A search among crystals of space group R3 that contain oxygen for a chosen density

To find a crystal among 10 crystals of space group R3 that contain oxygen with a density of 3.93 g/cm³, within 0.10 g/cm³, the candidates were calculated one by one with PBEsol, using VASP 6.6.1.

Each candidate's mean atomic mass was available in advance and is shown in the table below.

| candidate | mean atomic mass (u) |
|---|---|
| AlCoBi2O6 | 60.0 |
| Mn3TeO6 | 38.8 |
| CaAlSnBO6 | 29.3 |
| ScMnFeBiO6 | 46.1 |
| CsCdN3O6 | 34.8 |
| Li2Nb2S3O3 | 34.4 |
| MgCdSn2O6 | 47.0 |
| LiAlSn2O6 | 36.7 |
| InNi2PO6 | 35.9 |
| LaScAlBiO6 | 51.6 |

For crystals of space group R3 that contain oxygen, a higher mean atomic mass had mostly coincided with a higher density in earlier results, so candidates were selected with this in mind.

1. For the first candidate, MgCdSn2O6, the calculation gave a density of 6.43 g/cm³.
2. The value exceeded the target, and CsCdN3O6, whose mean atomic mass of 34.8 u was lower, was calculated next. It gave 3.96 g/cm³.

This crystal met the target within the tolerance, which concluded the search after two runs.